# Determination of the biaxial strain in the (0001) plane at which VInB2O6 (R-3) attains a specified mean nearest-neighbour distance

At which biaxial strain in the (0001) plane does the mean nearest-neighbour distance of VInB2O6 (R-3) come to 1.5433 Å, to within 0.0010 Å? This is answered here by SevenNet-0 calculations using SevenNet 0.13.0. Only the settings -2.4, -1.2, 0, +1.2 and +2.4 % can be used for runs.

A first calculation is made at 0 %, with the result 1.5373 Å.

Because stretching a crystal usually moves its atoms apart, a value that is too low indicates on which side the search should continue. Accordingly, +1.2 % is tried next, and 1.5427 Å is obtained.

Agreement with the target within the tolerance is reached, and the search is closed, two runs having been made.